Finding the biaxial strain in the (0001) plane that sets the band gap of LuY3O6 (R3)

Worked exercise: using MS2 in VASP, determine the biaxial strain in the (0001) plane for which the band gap of LuY3O6 (R3) equals 3.951 eV to within 0.030 eV. The crystal structures had been relaxed beforehand with PBE. Runs are available at 0, +1.2, +2.4 and +3.6 % only, so the answer must be sought among these settings.

We begin at 0 % and obtain 4.600 eV.

The opening run, at an extreme setting, gave too high a value. That leaves settings on a single side. Next is +2.4 %, with a result of 4.170 eV.

A linear estimate from the last two runs puts the target at roughly +3.6 %. The nearest setting we can use is +3.6 %, and there the result is 3.937 eV.

This lies within the tolerance, so we are finished after three runs.